The Fermi velocity of Re (hcp) is calculated at several values of pressure with PBE in SIESTA, until it reaches 5.44 ×10⁵ m/s to within 0.01 ×10⁵ m/s. Results can only be obtained for 0, 5, 10 and 15 GPa.

A first run at 0 GPa yields 5.34 ×10⁵ m/s.

With the first result too low at an end of the range, only one side of the settings was left to try. Setting 5 GPa came next and yielded 5.44 ×10⁵ m/s. The result is within the tolerance, and no further runs are needed.